The question is which pressure brings the volume per atom of WSe2 (P6_3/mmc) to 19.7 Å³, within 0.1 Å³. Calculations with MACE-MPA-0+D3(BJ) in MACE 0.3.16 answer it. The available settings are 0, 1.5, 3 and 6 GPa. No others can be run.

First setting: 0 GPa. Result: 20.6 Å³. The value so far is too high. It is known that pressure lowers the volume per atom. This points to 1.5 GPa. The run there gave 20.1 Å³.

The linear estimate from the last two runs is about 2.7 GPa. The closest setting on offer is 3 GPa. The result is 19.7 Å³. This is within the tolerance. The search ends.